Goal: a strain normal to the plane of -0.8 % for Ti5CN4 (R-3m), within 0.2 %, by adjusting the biaxial strain in the (0001) plane. All runs use GFN1-xTB in tblite. Only the following settings can be used for a run: -2, -1, +1 and +2 %.

My first run is at -2 % and gives 1.7 %.

The value so far is too high. Since a crystal that is stretched in a plane usually gets thinner across it, I moved to +1 %, which gave -0.8 %.

That is within the tolerance, so the search stops here.